# Choice of biaxial strain in the (001) plane to reach a specified minimum direct gap for GeSn3O8 (Pmmm)

Using VASP 6.6.1 with PBEsol, a series of runs is made to locate the biaxial strain in the (001) plane at which the minimum direct gap of GeSn3O8 (Pmmm) matches 0.923 eV to within 0.020 eV. Runs may be carried out at -1.5, -1, -0.5 and 0 %, and at no other settings.

A first calculation at 0 % returns 0.714 eV. Next is −1 %, which gives 0.932 eV. It was chosen because the first run, at an extreme of the range, gave a value below the target, so only one side of the range was left to search. With this the target of 0.923 eV is met to within tolerance, and no further runs are needed. An interpolation between runs places the exact value of 0.923 eV at around −0.959 %.